# Steering La2O3 (P-3m1) towards a target maximum zone-centre phonon frequency without LO shift through the biaxial strain in the (0001) plane

Calculations with PBEsol, run in VASP, are used to find the biaxial strain in the (0001) plane that brings the maximum zone-centre phonon frequency without LO shift of La2O3 (P-3m1) to 445 cm⁻¹, allowing 1 cm⁻¹ either way. The calculations can only be run at a fixed set of settings, however: -3, -1.5, 0, +1.5 and +3 %.

Starting at +3 %, we obtain 431 cm⁻¹.

The search began at an extreme setting, and the result came out too low. That leaves settings on one side only. Trying 0 % next gives 439 cm⁻¹.

The change was in the right direction, though too small. Pushing on to -1.5 % gives 442 cm⁻¹.

Drawing a straight line through the two most recent results puts the target near -3.0 %. We run at -3 %, the closest setting on offer, and get 446 cm⁻¹.

That is within the tolerance, so the search stops here.